We determine the biaxial strain in the (0001) plane for which the volume per atom of VMn4Cr2W (R-3m) comes to 11.79 Å³, within 0.01 Å³, by a sequence of calculations with PBEsol in Quantum ESPRESSO. At settings other than 0, +0.75, +1.5 and +2.25 %, no runs could be done.

A first run is made at 0 %. It gives 11.53 Å³. It is known that stretching a crystal usually gives it more volume. With the current value too low, the search therefore moves to +1.5 %, where the result is 11.70 Å³. A linear estimate from the last two results places the target near +2.29 %. The run is made at +2.25 %, the closest available setting, and yields 11.79 Å³. This lies within the tolerance, and the search ends after three runs.